PBE calculations in CP2K are used to find the pressure at which the density of Ca (fcc) equals 2.01 g/cm³ to within 0.03 g/cm³. Runs are available at 0, 2, 4 and 8 GPa and at no other settings.

The first run, at 2 GPa, gives 1.66 g/cm³. The value obtained so far is too low. Since pressure raises the density, the next run uses 4 GPa, which gives 1.79 g/cm³. From the last two results, a linear estimate places the target at roughly 7.4 GPa. The run at 8 GPa, the nearest available setting, yields 2.02 g/cm³. This is within the tolerance, so the search is complete.